The aim here is to find the strain along [110] under uniaxial stress at which InAs (rock salt) has a volume per atom of 22.888 Å³, give or take 0.010 Å³, using calculations with PET-MAD-S 1.6 in UPET 0.3.1. Any answer has to come from a short list, since runs are available at -1.6, -0.8, 0, +0.8 and +1.6 % and nowhere in between.

At +1.6 %, the starting point, the result is 23.113 Å³.

So far the value is too high. Since stretching a crystal usually gives it more volume, the next setting to try is 0 %, which gives 22.986 Å³.

If the last two results are joined by a straight line, the target lies at about -1.23 %. The nearest setting available, -1.6 %, gives 22.856 Å³.

The target lies between the results at -1.6 % and 0 %, so the next run is at -0.8 %, between the two. It gives 22.925 Å³.

No setting meets the target of 22.888 Å³. It lies between the values for the adjacent settings -1.6 % and -0.8 %, and both fall outside the tolerance. -1.6 % comes closest, with 22.856 Å³. A simple linear interpolation puts the crossing point at around -1.23 %.